A target change in volume per atom among tin-doped crystals

The candidates are 12 tin-doped crystals. The goal is a change in volume per atom of 0.821 %, within 0.200 %. Each candidate is calculated separately with PBEsol in VASP 6.6.1. Earlier calculations give the distance to the site's neighbours for every candidate. They are listed below.

| candidate | crystal structure | defect | mean distance to neighbours (Å) |
|---|---|---|---|
| CuCrO2 | C2/m | Sn-doped, cell of 32 atoms | 2.0907 |
| Ga2InAs3 | I-4m2 | Sn-doped, cell of 30 atoms | 2.6328 |
| In5As4P | R3m | Sn-doped, cell of 30 atoms | 2.6606 |
| Sb | R-3m | Sn-doped, +1.5% biaxial strain in the (0001) plane, cell of 32 atoms | 3.1092 |
| Al3Ga2P4N | Cm | Sn-doped, cell of 30 atoms | 2.4768 |
| Al2In3As5 | Imm2 | Sn-doped, cell of 30 atoms | 2.6657 |
| K2BaMgP2O8 | P-3m1 | Sn-doped, cell of 42 atoms | 1.9409 |
| TaCu2AgSe4 | P-42m | Sn-doped, cell of 32 atoms | 2.5829 |
| Zn3Al5 | P2/m | Sn-doped, cell of 32 atoms | 2.9164 |
| Ga2In5P7 | Imm2 | Sn-doped, cell of 28 atoms | 2.5779 |
| HfTi2N3 | P-3m1 | Sn-doped, cell of 24 atoms | 2.1723 |
| AlGa3P4 | Pmm2 | Sn-doped, cell of 32 atoms | 2.5120 |

Earlier results cover tin-doped crystals. They show that a larger distance to the site's neighbours mostly comes with a smaller change in volume per atom. The workflow uses this to pick candidates. The search starts with Sn-doped HfTi2N3. The result is 2.955 %. Since the value is too high, the next crystal needs a larger distance to the site's neighbours. Sn-doped In5As4P has a distance to the site's neighbours of 2.6606 Å. Its calculated value is 0.790 %. This is the crystal the search was looking for. It was found after two runs.